Search over biaxial strain in the (110) plane for BeO (zinc blende), target minimum direct gap 8.643 eV within 0.030 eV, using r2SCAN in VASP. Choice of setting is restricted to -1, 0, +1 and +2 %.

Beginning at 0 %: 8.486 eV.

Too low. A second run at -1 % shows which way to go. It gives 8.625 eV.

That meets the target of 8.643 eV within tolerance after two runs. Search complete.